Finding the share of Sc replaced by In at which ScN (rock salt) reaches a given volume per atom

I looked for the share of Sc replaced by In at which the volume per atom of ScN (rock salt) comes to 12.3 Å³, within 0.1 Å³, using PBEsol in the unnamed plane-wave code. The setup allows runs at 0, 25, 50, 75 and 100 % and at no other settings.

The first run, at 0 %, gives 11.1 Å³. With the first run at the limit of the range giving a value that was too low, every remaining setting lies on one side of it. Next in line was 50 %, which gave 11.9 Å³. The last two runs give a linear estimate of about 75 %. The next run is at 75 %, the nearest setting, and gives 12.2 Å³. That is within the tolerance of the target, so the search ends here.